**Searching films with (11-20) faces for a target ionisation energy**

Which of 10 films with (11-20) faces has an ionisation energy of 6.489 eV, within 0.090 eV? We calculate the ionisation energy for one candidate at a time with HSE06@PBE in GPAW. Structure relaxation was done separately, with PBE, before these runs. Earlier calculations give the band gap for every candidate. These values are collected in the following table.

| candidate | crystal structure | film | band gap (eV) |
|---|---|---|---|
| BeTe(11-20) | wurtzite | 12.0 Å | 2.982 |
| SrMg2Bi2(11-20) | P-3m1 | 4.8 Å | 1.753 |
| Cd2TeSe(11-20) | P3m1 | 4.5 Å | 2.863 |
| Mg2ZnCdO4(11-20) | P3m1 | 6.7 Å | 3.008 |
| Li4IN(11-20) | R-3m | 5.8 Å | 2.690 |
| Al2GaSb3(11-20) | P3m1 | 4.4 Å | 1.875 |
| GaInP2(11-20) | R3m | 8.1 Å | 2.041 |
| GaBP2(11-20) | P3m1 | 8.8 Å | 1.338 |
| AlGaO3(11-20) | R-3 | 7.4 Å | 3.897 |
| MgZnSe2(11-20) | R3m | 6.2 Å | 3.152 |

The search is guided by earlier results for films with (11-20) faces: where the band gap is larger, the ionisation energy is mostly higher too.

For AlGaO3(11-20), the first candidate, the calculation gives 8.389 eV.

The value is too high. Cd2TeSe(11-20), with a smaller band gap of 2.863 eV, comes next and gives 6.236 eV.

Drawing a straight line through the last two results gives a band gap of about 2.985 eV for the target. Next, then, is BeTe(11-20) (2.982 eV), with 5.724 eV.

The rule of thumb fails for BeTe(11-20), whose result moved away from the target. Since the band gap is not the only factor, we keep searching. We need a higher value and therefore a larger band gap. The next candidate, MgZnSe2(11-20) (3.152 eV), yields 6.510 eV.

The search ends with this crystal, which meets the target after four runs.